This section locates the biaxial strain in the (0001) plane at which the calculated minimum direct gap of WS2 (P6_3/mmc) equals 1.11 eV, within 0.03 eV. All runs use LDA (VWN)+SOC in FLEUR MaX-R8.1. All structures had been relaxed with PBE+D3(BJ) prior to these calculations. Calculations are available only at 0, +1.5, +3 and +4.5 %.

At 0 %, the initial calculation yields 1.61 eV. The opening run at the edge of the range produced a value that is too high. With one side excluded, the search continues at +3 %, which yields 1.26 eV.

The last two results, joined by a straight line, meet the target at roughly +4.3 %. At +4.5 %, the nearest setting, the calculation yields 1.11 eV. The result is close enough to the target of 1.11 eV, so no further runs are needed.